For GeSnS4 (I-4), the share of S replaced by Se is sought at which the band gap equals 1.25 eV within 0.04 eV. The search uses PBE+D3(BJ) as implemented in VASP. Structural relaxation was carried out separately, with PBEsol, before the present calculations were run. The set of permitted settings is limited to 0, 25, 50, 75 and 100 %, and any run must use one of these.

Starting at 50 % yields 1.62 eV.

The value is too high. With only one point there is no indication of direction, so a second run follows at 25 %, giving 1.81 eV.

The last two points, joined by a straight line, meet the target at around 99 %. Taking the nearest available setting, 100 %, the result is 1.23 eV.

The target is reached to within tolerance, and the search ends.